Identification of a crystal with a prescribed band gap among crystals of three elements

Which of 9 crystals of three elements has a band gap of 5.2 eV, within 0.2 eV, is examined here with PBEsol0 in VASP, the band gap being calculated for one candidate at a time. Prior to these calculations, the structures were relaxed with HSE06. The following table gives the mean atomic mass of every candidate, which is known in advance.

| candidate | structure | mean atomic mass (u) |
|---|---|---|
| CsSnI3 | Cmcm | 126 |
| LiTaO3 | R3c | 47 |
| Pb2TeS | R-3m | 144 |
| Pb2SeS | R-3m | 131 |
| CsPbI3 | Cmcm | 144 |
| CsBaI3 | Cmcm | 130 |
| CsCaI3 | Cmcm | 111 |
| ZrSiS4 | I4_1/amd | 41 |
| Si2N2O | Cmc2_1 | 20 |

In earlier results for crystals of three elements, crystals with a higher mean atomic mass were mostly found to have a smaller band gap, and this was taken into account in choosing the next candidate.

Calculation of CsPbI3 as the first candidate yields 3.7 eV.

The result lies below the target. Accordingly, CsCaI3, whose mean atomic mass of 111 u is lower, is calculated next and gives 5.2 eV.

The target of 5.2 eV is reached within the tolerance, and the search was completed after two runs with this crystal.